### The biaxial strain in the (001) plane at which Zr3HfO8 (P-4m2) reaches a target band gap

We look for the biaxial strain in the (001) plane that brings the band gap of Zr3HfO8 (P-4m2) to 4.22 eV within 0.02 eV, using PBEsol in VASP. Only -3, -1.5, 0, +1.5 and +3 % are available as settings for the runs.

A first run at -1.5 % returns 4.16 eV. Since the value is too low and the direction unknown, we add a run at -3 %. It returns 4.22 eV. We accept this result, since it falls within the tolerance around the target 4.22 eV. The search ends after two runs.